Goal: a lattice parameter a of 6.0160 Å ± 0.0200 Å for CrCl3 (single layer), by varying the share of Cl replaced by Br. Calculations: PBEsol, VASP. The available settings are 0, 16.7, 66.7, 83.3 and 100 %, and no others.

The run at 83.3 % comes out at 6.2408 Å. The value exceeds the target. A second run at 66.7 %, to find the direction, gives 6.1886 Å. The last two runs, joined by a straight line, point to about 12 %. At 16.7 %, the closest available, the result is 6.0079 Å. The result is close enough to 6.0160 Å, so the search is complete after three runs.